# Locating a prescribed electron affinity within films that contain thallium

Among 10 films that contain thallium, one with an electron affinity of 4.37 eV, within 0.06 eV, is wanted. Calculations with PBE in Quantum ESPRESSO treat one candidate at a time.

The table below lists the band gap of each candidate, as known from earlier calculations.

```
candidate	crystal structure	film	band gap (eV)
TlAgTe(010)	Pnma	9.9 Å	1.2
CsTlICl(110)	P4mm	3.5 Å	2.9
Cs2TlFeF6(110)	Fm-3m	6.6 Å	1.7
GaTlTeSe(100)	P4/mbm	4.2 Å	1.0
TaTlS3(010)	Pnma	7.1 Å	2.1
ScTlS2(11-20)	P6_3/mmc	7.6 Å	1.8
AlGaTlP3(010)	Imm2	4.0 Å	1.4
TlI(110)	rock salt	7.6 Å	1.9
TiTl2As2S6(10-10)	P-3	17.2 Å	1.1
VTlC2(11-20)	R3m	7.0 Å	0.2
```

Among films that contain thallium, a larger band gap has in earlier results mostly gone together with a smaller electron affinity. The search draws on this tendency.

For TaTlS3(010), the first candidate, the calculation yields 3.89 eV. The value lies below the target. A smaller band gap is called for, and Cs2TlFeF6(110), at 1.7 eV, gives 3.77 eV. Against the rule of thumb, Cs2TlFeF6(110) lies further from the target than before. The band gap is therefore not the only influence. The search goes on. The next candidate, TiTl2As2S6(10-10), has a smaller band gap of 1.1 eV, since the last result was too low. It gives 4.30 eV. A straight line through the last two results puts the target at a band gap of about 1.0 eV. Among the remaining candidates, GaTlTeSe(100) comes nearest with 1.0 eV, and it gives 4.36 eV. This meets the target of 4.37 eV within the tolerance. The crystal sought has been found after four runs.